### Hunting for a particular minimum direct gap among crystals that contain copper

The task is to find, among 11 crystals that contain copper, one with a minimum direct gap of 1.21 eV, give or take 0.03 eV. Candidates are calculated one by one with PBE+D3 in GPAW. The crystal structures had already been relaxed with PBE before these calculations were made.

The table below gives the mean atomic mass, already known, for each of the candidates.

| candidate | mean atomic mass (u) |
|---|---|
| LiCuCl2 (P3m1) | 35.3 |
| BaCu2PBr (I4mm) | 75.1 |
| CuBiS2 (Pnma) | 84.2 |
| AlInCu2O4 (P-3m1) | 41.6 |
| BaCu2PI (I4mm) | 84.5 |
| CuAgHgI4 (P222) | 125.7 |
| CuAgCl2 (P3m1) | 60.6 |
| CuP2 (P2_1/c) | 41.8 |
| AlInCu2S4 (I-4) | 49.6 |
| Li2CuTeS3I (Cm) | 53.5 |
| GaCuSeS (Cc) | 61.1 |

Previous results for crystals that contain copper suggest a useful rule: where the mean atomic mass is higher, the minimum direct gap is mostly smaller. The search makes use of this.

For CuAgCl2, the first crystal calculated, the minimum direct gap is 0.32 eV.

The result falls short, pointing to a crystal with a lower mean atomic mass. We take LiCuCl2, at 35.3 u, and obtain 1.43 eV.

Joining the last two results with a straight line gives a mean atomic mass of about 40.3 u for the target, and among the remaining crystals AlInCu2O4 (41.6 u) lies nearest. Its result is 1.22 eV.

With that result, the search has found its crystal, after three runs.